At which strain along [010] under uniaxial stress does the mean nearest-neighbour distance of Hf4SiGeSn2O16 (Pmmm) come to 1.9651 Å, within 0.0007 Å? The search answers this with PBE calculations in GPAW 26.7.0. Calculations are available only at -1, -0.5, 0, +0.5 and +1 %.

The search starts at 0 %. The result is 1.9618 Å. A result that is too low calls for a change of setting. The change is chosen because stretching a crystal usually moves its atoms apart. +1 % is taken next. It yields 1.9686 Å. By a straight line through the last two results, the target lies at about +0.49 %. Of the available settings, +0.5 % is nearest. It yields 1.9651 Å. This is within the tolerance. The search ends here.